I wanted to find which of 16 crystals of space group P3m1 that contain selenium has a volume per atom of 30.256 Å³, within 0.500 Å³, calculating the volume per atom for one candidate at a time with LDA in CP2K 2026.2.

Known mean atomic mass of the candidates:

| candidate | mean atomic mass (u) |
|---|---|
| Hg3TeSe2 | 147.9 |
| SnSeS | 76.6 |
| Ge4TeSe3S4 | 65.3 |
| Al2SeS | 41.2 |
| Mo4Te4Se3S | 96.9 |
| Ga6In2TeSe7 | 83.0 |
| Mg6Te5Se | 71.9 |
| Cd4TeSeS2 | 90.0 |
| Zn6SeS5 | 52.6 |
| Ga8Te2Se3S3 | 71.6 |
| Hg4TeSeS2 | 134.1 |
| ZrSnSe3S | 79.8 |
| In2TeSe | 109.1 |
| GaIn3Te2Se2 | 103.4 |
| Cd6Te5Se | 116.0 |
| Zn4TeSeS2 | 66.5 |

Earlier results for crystals of space group P3m1 that contain selenium show that those with a higher mean atomic mass mostly have a larger volume per atom. I use this to guide the choice. I began with Zn6SeS5, whose volume per atom I calculated as 19.211 Å³. To bring the value up, I picked Hg4TeSeS2, with a higher mean atomic mass (134.1 u), and got 27.766 Å³. The result is below the target. Next came Hg3TeSe2, with a higher mean atomic mass of 147.9 u, which gave 30.025 Å³. This crystal is the one I was looking for.